Target: a density of 8.65 g/cm³ for ZnCu (CsCl type), give or take 0.03 g/cm³. The setting to find is the pressure. Calculations are done with PBEsol in the unnamed code. The available settings are -2, -1, 0, 0.9, 2.1, 4.5, 9, 15, 22.5 and 30 GPa. There are no runs at any other setting.

We start at 0 GPa. That gives 8.71 g/cm³. The value so far is too high. Since pressure raises the density, the next setting to try is -2 GPa, on the side that this points to. It gives 8.57 g/cm³. A straight line through the last two runs reaches the target at about -0.86 GPa. The nearest available setting is -1 GPa, which gives 8.64 g/cm³. This lies within the tolerance of the target, and the search is done.

Here are all the runs from above, in the order they were done.

```
pressure (GPa),density (g/cm³)
0,8.71
-2,8.57
-1,8.64
```